We want to know the pressure at which TiRu (CsCl type) has a density of 8.98 g/cm³, to within 0.01 g/cm³. The runs below were done with PBEsol in VASP 6.6.1. Keep in mind that runs exist for 0, 2, 4 and 6 GPa only.

The first run, at 0 GPa, gives 8.77 g/cm³.

We know that pressure raises the density. With the value too low, the next run uses 2 GPa and gives 8.84 g/cm³.

A straight line through the two latest points meets the target at roughly 6.0 GPa, so the next run is at the nearest available setting, 6 GPa. It yields 8.99 g/cm³.

That is close enough to the target of 8.98 g/cm³, and the search ends after three runs.